### Matching a required formation energy within crystals that contain niobium

Which of 15 crystals that contain niobium has a formation energy of 0.271 eV/atom, within 0.050 eV/atom? The formation energy is calculated with PET-OMat-S in UPET 0.3.1, one candidate at a time. The mean nearest-neighbour distance of each candidate, known from earlier calculations, is listed below.

```
candidate    structure  mean nearest-neighbour distance (Å)
TaNb2VN4          P3m1                                2.189
Zr4NbN5           Immm                                2.274
Ti3NbMn4          C2/m                                2.582
NbMo2Si6          C222                                2.555
HfTa2Nb2N5        Amm2                                2.194
Nb3Bi            Pm-3n                                2.778
Hf2Nb4C5            C2                                2.180
ZrNbSiGe           R3m                                2.625
ZrNbSiB            R3m                                2.427
TiNb3N4           Pmm2                                2.194
Cs3NbAl2Si3      P-62m                                3.005
Ta2NbC3          P-62c                                2.147
NbAlSiC          P-3m1                                2.300
TaNbAl4Ni2          Cm                                2.686
TiNbVN3          P-6m2                                2.135
```

The choice is guided by earlier results for crystals that contain niobium: a larger mean nearest-neighbour distance usually comes with a higher formation energy. The first candidate is ZrNbSiGe, with a formation energy of −0.470 eV/atom. The value lies below the target, so Cs3NbAl2Si3 is chosen for its larger mean nearest-neighbour distance, 3.005 Å. It yields 0.269 eV/atom. The result is within the tolerance. This crystal is the one sought, found after two runs.